The question is which strain along a shortest lattice vector under uniaxial stress brings the ionisation energy of Bi3SbTe6 (single layer) to 5.272 eV, within 0.008 eV. It is answered with PBE in GPAW. Values are available at -2.4, -1.2, 0, +1.2 and +2.4 %. Other settings have no entries.

The search begins at +1.2 %, with a result of 5.298 eV. The result is above the target. A second run at −1.2 % shows the direction. It gives 5.248 eV. A linear estimate places the target at about 0.0 %. So the next run is at 0 %, which gives 5.287 eV. The search ends without a match. The target, 5.272 eV, falls between the results for −1.2 % and 0 %. These are neighbouring settings, but neither is close enough. 0 % comes closest, at 5.287 eV. Linear interpolation puts the target near −0.5 %.